Finding the strain along [010] under uniaxial stress that gives WMoO6 (Pm) a chosen band gap

Here the strain along [010] under uniaxial stress serves as the setting to be tuned. The goal is a band gap of 1.42 eV for WMoO6 (Pm), within 0.03 eV, as calculated with rev-vdW-DF2 in CP2K 2026.2. Structural relaxation preceded these calculations and was done with rVV10. The calculations are available only at the following settings: -2.4, -1.2, 0, +1.2 and +2.4 %.

The initial setting is +1.2 %. It gives 1.31 eV. This value is too low. A single run does not show which way to go, so a second run is made at +2.4 %. It gives 1.19 eV. Following a straight line through the two latest results, the target should lie near +0.1 %. The run is made at 0 % and yields 1.44 eV. The result meets the target of 1.42 eV within the tolerance. No further run is needed, and the search ends after three runs.